**Screening of crystals that contain oxygen by minimum direct gap**

A crystal with a minimum direct gap of 1.295 eV, to within 0.100 eV, is to be found among 9 crystals that contain oxygen. Each candidate is calculated in turn with BLYP in Quantum ESPRESSO. Prior to these calculations, all structures were relaxed with HSE06. Below, the mean atomic mass, already known for every candidate, is listed.

```
candidate  structure  mean atomic mass (u)
ZrO2        P4_2/nmc                 41.07
Cu2O           Pn-3m                 47.70
CaPb2O5         C2/c                 66.81
LaBiO4          C2/c                 68.65
Sr3SiO          Pnma                 61.39
CaSi2O5         C2/c                 22.03
InGaZnO4         R3m                 44.85
WO3           P4/nmm                 57.96
LiInO2          R-3m                 38.44
```

In the earlier results for crystals that contain oxygen, the minimum direct gap was mostly smaller for crystals whose mean atomic mass is higher. This trend guided the order in which candidates were examined.

For the first candidate, Sr3SiO, a value of 0.368 eV is found. With the result too low, Cu2O is taken next, as its mean atomic mass of 47.70 u is lower. It gives 0.640 eV. The last value lies below the target. Moving to a lower mean atomic mass, ZrO2 (41.07 u) is calculated, and 4.209 eV is obtained. A straight line through the last two results puts the target at a mean atomic mass of about 46.48 u. Of the remaining candidates, InGaZnO4 comes closest with 44.85 u, and it gives 1.371 eV. The target 1.295 eV is thereby met, so this crystal was taken as the one looked for.